At what biaxial strain in the (001) plane does the volume per atom of Si5GeN8 (Cc) reach 10.87 Å³, within 0.02 Å³? Calculations with r2SCAN in VASP 6.6.1 are used to answer this. The settings open to calculation are restricted to -1, 0, +1 and +2 %.

At 0 %, the starting point, the result is 10.73 Å³. The search has so far produced a value that is too low. Because stretching a crystal usually gives it more volume, it proceeds to +2 %, where the result is 11.05 Å³. A straight line through the last two runs reaches the target at about +0.9 %. The nearest available setting, +1 %, gives 10.88 Å³. The result meets the target within the tolerance, and the search stops here, after three runs.